# Selection of a crystal by density from crystals that contain tellurium

Target: a density of 5.37 g/cm³, within 0.10 g/cm³, among 12 crystals that contain tellurium. Each candidate is calculated in turn with PBE in VASP 6.6.1.

The mean atomic mass of each candidate is already known:

| candidate | structure | mean atomic mass (u) |
|---|---|---|
| AlIn3Te4 | Cmcm | 110.23 |
| Cd6Te5S | Cm | 112.04 |
| ZnPbTe2 | P3m1 | 131.94 |
| Mg4Te2SeS | Pm | 57.93 |
| ZnCd2Te2S | P3m1 | 96.24 |
| AgInTe2 | P-42_1m | 119.47 |
| Cd4Hg3Te6Se | R3m | 135.43 |
| Zn2TeS | P-4m2 | 72.60 |
| MgZnCd2Te4 | Ama2 | 103.11 |
| CaCuTeO | Pmmm | 61.81 |
| Li6TeC | P-6m2 | 22.66 |
| Zn3Te2Se | I-4m2 | 88.39 |

The choice is guided by earlier results for crystals that contain tellurium: where the mean atomic mass is higher, the density is mostly higher as well.

The density of Cd4Hg3Te6Se, the first candidate, comes out as 6.32 g/cm³. The value is above the target. A candidate with a lower mean atomic mass, Cd6Te5S at 112.04 u, gives 5.41 g/cm³. The result is within tolerance, and the search ends with this crystal after two runs.